In this section I look among 11 films that contain mercury for one whose surface energy is 0.66 J/m², to within 0.01 J/m². Each candidate was calculated in turn with Stillinger-Weber, using LAMMPS. I begin with the mean nearest-neighbour distance of the candidates, known from earlier calculations and given in the table below.

\begin{tabular}{lrrr}
\hline
candidate & crystal structure & film & mean nearest-neighbour distance (Å) \\
\hline
HgZnTe2(11-20) & R3m & 11.1 Å & 2.6803 \\
Hg3SeS2(010) & Cm & 19.0 Å & 2.5516 \\
Zn5HgTe6(010) & Cm & 19.5 Å & 2.6530 \\
Cd2HgSe2S(100) & Imm2 & 8.5 Å & 2.5751 \\
ZnHgTeS(11-20) & R3m & 8.6 Å & 2.4740 \\
HgTe(110) & zinc blende & 11.5 Å & 2.7972 \\
Cd4HgS5(11-20) & R3m & 8.3 Å & 2.5276 \\
ZnHg2SeS2(11-20) & P3m1 & 10.4 Å & 2.4693 \\
ZnHgS2(11-20) & P3m1 & 8.0 Å & 2.3893 \\
ZnCdHgS3(11-20) & P3m1 & 8.0 Å & 2.4329 \\
CdHgS2(11-20) & P3m1 & 8.3 Å & 2.5293 \\
\hline
\end{tabular}

To choose among the candidates, I rely on a trend seen in earlier results for films that contain mercury: where the mean nearest-neighbour distance is larger, the surface energy is mostly lower.

A first calculation, for HgZnTe2(11-20), gives 0.54 J/m². Too low. The next choice is therefore Cd2HgSe2S(100), with a smaller mean nearest-neighbour distance of 2.5751 Å. Its result is 0.73 J/m². A linear estimate from the last two results places the target near a mean nearest-neighbour distance of 2.6139 Å. The closest remaining candidate is Zn5HgTe6(010) (2.6530 Å), which gives 0.70 J/m². The search therefore ends without a match. Taken together with the rule I followed in choosing candidates, the results so far place the wanted crystal at a mean nearest-neighbour distance between 2.6530 Å and 2.6803 Å, yet none of the candidates I have not tried falls in that interval. The nearest result came from Zn5HgTe6(010), at 0.70 J/m².